**Screening crystals that contain silicon for minimum direct gap**

Which of 13 crystals that contain silicon has a minimum direct gap of 0.405 eV, to within 0.100 eV? The minimum direct gap is obtained candidate by candidate from LDA (VWN) calculations in FLEUR MaX-R8.1. Before these calculations, the structures had been relaxed using r2SCAN. The table below lists the candidates together with their known mean atomic mass.

| candidate | structure | mean atomic mass (u) |
|---|---|---|
| Zn2SiSnO6 | R3 | 37 |
| HfSiC2 | P3m1 | 58 |
| SiSn | zinc blende | 73 |
| SiGe5N8 | R-3m | 36 |
| CdSiP2 | I-42d | 51 |
| SiPb2O4 | I4/mmm | 72 |
| Si5Ge | P-3m1 | 36 |
| La2MgSiO6 | R-3 | 43 |
| SiC | P6_3mc | 20 |
| CaCu2SiSeS3 | Cm | 46 |
| HfSiC2 | P6_3mc | 58 |
| SiO2 | rutile | 20 |
| Mg2Si | antifluorite | 26 |

Earlier results for crystals that contain silicon show that those with a higher mean atomic mass mostly have a smaller minimum direct gap. This trend guides the choice of candidates.

1. For the first candidate, HfSiC2 (P3m1), the calculation gives 1.277 eV.
2. The value lies above the target. The search therefore moves to SiPb2O4, with a higher mean atomic mass of 72 u, and obtains 1.931 eV.
3. Against the expected trend, SiPb2O4 gives a result further from the target. The mean atomic mass is evidently not the only factor, and the search goes on. Since the result is too high, SiSn is chosen next for its higher mean atomic mass (73 u). Its calculation yields 0.397 eV.

With its result inside the tolerance, this crystal is the one sought, and no further candidates are examined.